The question was which of 12 crystals of three elements has an effective hole mass of 1.887 mₑ, within 0.060 mₑ. I calculated the effective hole mass one candidate at a time with r2SCAN in VASP. The crystal structures were relaxed with PBE before these calculations. From calculations done before, the minimum direct gap of each candidate is as follows:

\begin{tabular}{lr}
\hline
candidate & minimum direct gap (eV) \\
\hline
Zn4CdSe5 (I-4m2) & 1.46 \\
LaScO3 (P3m1) & 4.08 \\
MgGeO2 (C2/m) & 3.00 \\
Zn3CdO4 (Amm2) & 0.63 \\
Zn3CdS4 (Amm2) & 2.09 \\
LaLuSe3 (P2\_1/m) & 1.82 \\
ScTaO4 (I-4m2) & 3.44 \\
Ti2Si3C5 (R3m) & 0.98 \\
Sr3CaSe4 (Cmmm) & 2.63 \\
CeAg2As2 (P-3m1) & 0.53 \\
BaSnO2 (R3m) & 2.62 \\
TiBi2S6 (Fdd2) & 1.36 \\
\hline
\end{tabular}

Among crystals of three elements, a larger minimum direct gap has mostly gone with a larger effective hole mass in earlier results. That steered which candidate I picked next. The first candidate was BaSnO2, and its effective hole mass came out as 1.101 mₑ. Too low, so I picked LaScO3, whose minimum direct gap of 4.08 eV is larger. Its result was 1.918 mₑ. Since this is within the tolerance, this crystal is the answer, found after two runs.